For RbZr2InO6 (I-42m), I determine with PBE calculations in VASP the pressure at which the density comes to 5.892 g/cm³ within 0.020 g/cm³. Only the settings 0, 2, 4 and 6 GPa could be computed, so the answer has to be chosen from among them.

I begin at 4 GPa, where I find 5.939 g/cm³.

At this point my result was too high. It is known that pressure raises the density, so the next setting I chose was 0 GPa, and it yielded 5.787 g/cm³.

A straight line through the last two runs reaches the target at about 2.8 GPa. The nearest available setting is 2 GPa, which gives 5.864 g/cm³.

Neither 2 GPa nor 4 GPa reaches 5.892 g/cm³ within the tolerance, although these neighbouring settings enclose it. I therefore report 2 GPa, whose result of 5.864 g/cm³ is the closest. From a linear interpolation between the two results, the target would be met at about 2.7 GPa.